The biaxial strain in the (001) plane at which WMo3Te4S4 (Pm) reaches a target effective hole mass

The question here is which biaxial strain in the (001) plane sets the effective hole mass of WMo3Te4S4 (Pm) to 1.06 mₑ, within 0.05 mₑ, and we answer it with PBE calculations in CP2K. Before these calculations, the crystal structures are relaxed with rev-vdW-DF2. Calculations are possible at -3, -1.5, 0, +1.5 and +3 % and at no intermediate or further settings.

At 0 %, the first run yields 1.25 mₑ. This lies above the target, and a single run does not show which way to go, so we make a second run at −1.5 %, which gives 2.00 mₑ. The result moves away from the target. A run on the other side, at +3 %, gives 0.90 mₑ. Between 0 % and +3 % the result passes the target, so we run at +1.5 % next. This gives 1.03 mₑ. The result meets the target within the tolerance, and the search stops after four runs. Between the runs, the value of exactly 1.06 mₑ corresponds to about +1.30 %.